Adjusting share of Al replaced by Ga to reach a target longitudinal speed of sound in Al3InO6 (R3)

For Al3InO6 (R3), the share of Al replaced by Ga is sought at which the longitudinal speed of sound equals 8.3 km/s to within 0.1 km/s. The calculations employ PBE and were run in the unnamed code. The available settings are limited to 0, 33.3, 66.7 and 100 %, and calculations at intermediate values are not possible.

The initial run was made at 66.7 % and produced 7.0 km/s. The result lies below the target. Since one run alone does not indicate the direction of change, a further calculation was performed at 33.3 %. It gave 7.7 km/s.

A linear estimate from the last two results places the target at about 5 %. The run was made at 0 %, the closest setting available, and yielded 8.3 km/s. The tolerance is met, and the search is accordingly closed.